To find the biaxial strain in the (0001) plane that gives NbMo2 (CdI2 type) a maximum zone-centre phonon frequency without LO shift of 232 cm⁻¹ (within 1 cm⁻¹), I ran VASP with PBEsol at several settings. The calculations can only be done at 0, +1.2, +2.4 and +3.6 %, so those are the values to pick from.

I started at 0 %. That gave 240 cm⁻¹. The first run used a setting at one end of the range, and its value was too high. So only settings on one side are left. Next I tried +1.2 %. It gives 232 cm⁻¹. So +1.2 % does it, with 232 cm⁻¹. In total I needed two runs.